The goal is the pressure that brings the mean nearest-neighbour distance of InCuAg (P-6m2) to 2.666 Å, with a tolerance of 0.003 Å. The runs use PET-MAD-S 1.6 in UPET. The available runs cover 0, 3, 6 and 9 GPa and no other settings.

The search begins at 9 GPa, with a result of 2.599 Å.

Because pressure usually brings the atoms closer together, a result that is too low points to 6 GPa as the next setting. That run gives 2.618 Å.

A straight line through the last two runs reaches the target at about -1.6 GPa. The nearest available setting is 0 GPa, which gives 2.666 Å.

The target of 2.666 Å is met within the tolerance, so no further run is needed.